To find which of 13 crystals that contain zinc has a band gap of 1.78 eV within 0.10 eV, I calculated the band gap for one candidate at a time with LAK in VASP 6.6.1. Before these calculations, the structures had been relaxed with a different method, HSE06. The mean atomic mass is already known for every candidate, as listed below.

\begin{tabular}{lr}
\hline
candidate & mean atomic mass (u) \\
\hline
ZnS (P3m1) & 49 \\
ZnAlSbTe (R3m) & 85 \\
ZnS (zinc blende) & 49 \\
ZnHg2PbTe4 (R3m) & 148 \\
ZnSnO3 (R3c) & 46 \\
ZnAlAsSe (R3m) & 62 \\
ZnGeSb2 (I-42d) & 95 \\
ZnAlNO (Pmc2\_1) & 31 \\
ZnO (wurtzite) & 41 \\
ZnCd4Te4Se (R3m) & 110 \\
MgZn2P2 (P-3m1) & 43 \\
ZnGeAs2 (I-42d) & 72 \\
ZnGeP2 (I-42d) & 50 \\
\hline
\end{tabular}

For crystals that contain zinc, previous results suggest that the mean atomic mass and the band gap tend to move in opposite directions. So a candidate with a higher mean atomic mass is likely to have a smaller band gap.

1. First up is ZnS (P3m1), with a band gap of 3.11 eV.
2. That is too high, so the next candidate should have a higher mean atomic mass: ZnGeSb2, with 95 u. It gives 0.34 eV.
3. Fitting a straight line to the last two results gives a mean atomic mass of about 71 u. The remaining candidate closest to that is ZnGeAs2 (72 u), and it comes out at 0.96 eV.
4. The result is below the target, so I moved to a crystal with a lower mean atomic mass, namely ZnGeP2 (50 u). That gives 1.83 eV.

So this crystal is the one, found after four runs.